Question: at which thickness of a film with (10-10) faces does the work function of Al (P6_3/mmc) reach 4.105 eV, within 0.005 eV? Answered with PBE calculations in VASP 6.6.1. The available settings are 4.9, 7.4, 9.9 and 12.4 Å, and no runs can be made at other values.

The first run, at 4.9 Å, gives 4.154 eV.
The first run used a setting at one end of the available range, and its value came out too high. Only settings on one side remain, so the next run uses 9.9 Å. It gives 4.079 eV.
Bracketed by 4.9 Å and 9.9 Å. Next run at 7.4 Å, between them, gives 4.103 eV.
This meets the target within the tolerance, and no further runs are needed.

Each run from the text above is listed below in the sequence in which it was done.

```
thickness (Å)  work function (eV)
4.9                         4.154
9.9                         4.079
7.4                         4.103
```